Question: at which biaxial strain in the (0001) plane does the band gap of GaAlN2 (P3m1) reach 4.07 eV, within 0.01 eV? Answered by calculations with G0W0@PBE in VASP. Before these calculations, the structures had been relaxed with PBEsol. The admissible settings are -1, -0.5, 0, +0.5 and +1 %, and no others.

The first run is at 0 % and gives 4.13 eV. Above the target, with no direction known from a single run. Run 2, at +0.5 %: 4.11 eV. The linear estimate is about +1.50 %, and the nearest setting available is +1 %. It gives 4.07 eV. This is within the tolerance, and the search ends.